## Target electron affinity for AlN (wurtzite) and the thickness of a film with (11-20) faces that gets there

Runs with HSE06@PBE in GPAW are used to pin down the thickness of a film with (11-20) faces at which the electron affinity of AlN (wurtzite) equals 2.575 eV, to within 0.020 eV. The crystal structures had been relaxed beforehand with PBEsol. The set-up allows 4.7, 6.2, 7.8 and 9.3 Å only, so any answer has to come from one of these.

At 4.7 Å the calculation returns 2.976 eV. Value too high on the first run, at the limit of the range. With only one side left to try, 6.2 Å is the obvious next step. It returns 2.690 eV. The change was in the right direction but too small, so 9.3 Å, further along, is tried next. It gives 2.482 eV. Since the results at 6.2 Å and 9.3 Å bracket the target, we try 7.8 Å, which lies between them, and get 2.570 eV. This meets the target of 2.575 eV to within the tolerance, and the search ends.